We want to know at what pressure the lattice parameter c of ZrCl4 (P2/c) comes to 5.915 Å, give or take 0.020 Å. To find out, we run r2SCAN+D3(BJ) in VASP. You can pick from 0, 1.5, 3 and 6 GPa, and no other settings are possible for the runs.

The first setting is 0 GPa, which gives 6.220 Å. A value that is too high has to be corrected, and because pressure usually shortens the lattice parameters, the correction means going to 3 GPa. That run gives 6.033 Å. A straight line through the last two runs reaches the target at about 4.9 GPa. The nearest setting available is 6 GPa, which gives 5.912 Å. That falls within the tolerance, so the search is finished.